Here is the search for an ionisation energy of 7.09 eV, within 0.10 eV, among 12 sheets that contain hafnium. Each candidate was calculated in turn with HSE06 in VASP 6.6.1. Before these calculations, I relaxed the structures with PBEsol. From calculations done before, the band gap of each candidate is as follows:

```json
[
  {"candidate": "Hf2SnSe3S3", "band gap (eV)": 1.274},
  {"candidate": "HfO2", "band gap (eV)": 6.552},
  {"candidate": "HfPtSe4", "band gap (eV)": 1.282},
  {"candidate": "ZrHfSn2N4Cl4", "band gap (eV)": 2.592},
  {"candidate": "Hf4Se3S5", "band gap (eV)": 1.540},
  {"candidate": "HfSnSeS3", "band gap (eV)": 0.859},
  {"candidate": "ZrHf2PtS8", "band gap (eV)": 1.703},
  {"candidate": "Zr2Hf2Se3S5", "band gap (eV)": 1.331},
  {"candidate": "ZrHfO4", "band gap (eV)": 6.223},
  {"candidate": "Hf2Pt2Se3S5", "band gap (eV)": 1.677},
  {"candidate": "Hf2SnS6", "band gap (eV)": 1.901},
  {"candidate": "Hf3SnS8", "band gap (eV)": 0.966}
]
```

For sheets that contain hafnium, previous results suggest that the band gap and the ionisation energy mostly rise together. Candidates with a larger band gap should therefore have a higher ionisation energy, and I chose on that basis.

1. Starting with HfSnSeS3, I got an ionisation energy of 6.88 eV.
2. The value was below the target. Going to a larger band gap meant Hf2SnSe3S3, at 1.274 eV, which gave 6.45 eV.
3. With Hf2SnSe3S3, the value went the wrong way despite the rule of thumb. The band gap evidently isn't the whole story. Since the result was too low, I moved to a crystal with a larger band gap, Hf2SnS6 (1.901 eV), and got 7.14 eV.

This one fits, and the search ended after three runs.